### Setting the lattice parameter a of CdTe (wurtzite) by varying the pressure

At what pressure does the lattice parameter a of CdTe (wurtzite) reach 4.5519 Å, to within 0.0050 Å? We answer this with Stillinger-Weber calculations in LAMMPS 22 Jul 2025. Calculations are available only at 0, 0.5, 1, 1.5 and 2 GPa, so the answer has to be one of these settings.

At 0 GPa, the starting point, the result is 4.6010 Å. The value so far is too high. Since pressure usually shortens the lattice parameters, the next setting to try is 0.5 GPa, which gives 4.5743 Å.

From a straight line through the two latest points, the target should lie at roughly 0.92 GPa. A run at 1 GPa, the nearest setting to this, yields 4.5491 Å. This is within the tolerance, so the search ends here.